Our task is to find the pressure for which the volume per atom of Nb2C (CdI2 type) comes to 13.9 Å³, allowing a deviation of 0.1 Å³. The calculations are done with LAK in VASP. Keep in mind that the search is limited to the settings 0, 3, 6 and 12 GPa, because runs can only be carried out at these.

Our first calculation is at 0 GPa. The result is 14.5 Å³.

The result so far is too high. Since pressure lowers the volume per atom, the next setting should lie on the side that corrects this, so we ran 6 GPa, which gave 14.1 Å³.

The last step went the right way, but not far enough, so we go further, to 12 GPa. This gives 13.8 Å³.

This meets the target within the tolerance, and the search stops here. All together, three runs were made.

If we interpolate between the runs, the setting for exactly 13.9 Å³ comes out at about 10.00 GPa.